The question was which of 10 crystals of space group I4/mmm has a density of 6.32 g/cm³, to within 0.30 g/cm³. I calculated the density for one candidate at a time with PBE in VASP. Here are the candidates with their mean atomic mass, which we already know:

```
candidate,mean atomic mass (u)
Ga,69.7
Hf2PdH2,93.1
LuNi2P2C,61.1
Hf2Ta5C7,96.1
Ti2Sb,72.5
Mg4CBr4,47.6
Nb2W2C3,84.2
BaVBi2,151.6
Hf4NbN5,87.7
HgSb3,141.5
```

Earlier results for crystals of space group I4/mmm show that those with a higher mean atomic mass mostly have a higher density, and I used that to guide the choice.

1. The search began with Mg4CBr4, giving 3.91 g/cm³.
2. Being below the target, this pointed towards a higher mean atomic mass, so I took Ga next, with a mean atomic mass of 69.7 u, and got 6.13 g/cm³.

This crystal fits the target, so no further candidates needed checking.